**Choosing among crystals of three elements by their formation energies**

Problem: find a crystal among 15 crystals of three elements with a formation energy of -1.2062 eV/atom, within 0.1000 eV/atom. Method: calculate the formation energy with PBEsol in VASP 6.6.1, candidate by candidate.

For all candidates, the mean atomic mass is known in advance:

| candidate | structure | mean atomic mass (u) |
|---|---|---|
| AlCu2Au | F-43m | 87.8 |
| Sc3SnB | Pm-3m | 52.9 |
| MgGe3O7 | C2 | 32.2 |
| InBN2 | P-6m2 | 38.4 |
| IrWO4 | Cmmm | 73.3 |
| PbSb2O6 | R3 | 60.7 |
| Cu2AgAu | Pmm2 | 108.0 |
| Hf2GeO6 | I4/mmm | 58.4 |
| CaCO3 | P321 | 20.0 |
| GeSnO4 | P321 | 42.6 |
| ReMoO6 | P4/mmm | 47.3 |
| In2BiP | P-4m2 | 117.4 |
| CaZnO2 | C2/m | 34.4 |
| CoNi3Sn4 | R3 | 88.7 |
| SiGe3O8 | P-4m2 | 31.2 |

For crystals of three elements, earlier results show that mean atomic mass and formation energy mostly rise together: a higher mean atomic mass usually means a higher formation energy. The choice follows from this.

The search starts with In2BiP, which gives 0.0072 eV/atom. Since the value is too high, we choose AlCu2Au, whose mean atomic mass is lower, at 87.8 u. Its result is -0.2338 eV/atom. The result is above the target. We therefore turn to a crystal with a lower mean atomic mass, namely PbSb2O6 (60.7 u), and obtain -1.2594 eV/atom. This is the crystal we were looking for, so the search ends here.